A sequence of runs with PBEsol in the unnamed plane-wave code is carried out to identify the thickness of a film with (100) faces at which the electron affinity of SnSiO4 (I-4) equals 5.387 eV within 0.020 eV. The settings considered here are restricted to 5.3, 7.9, 10.5 and 13.1 Å.

A first calculation at 5.3 Å gives 5.187 eV. The first calculation used the setting at one end of the range and gave a value below the target. The search was accordingly restricted to the remaining side, where 7.9 Å yielded 5.353 eV. The previous step fell short in the right direction. The next run is therefore made at 10.5 Å, giving 5.399 eV. This lies within the tolerance, and the search was concluded after three runs.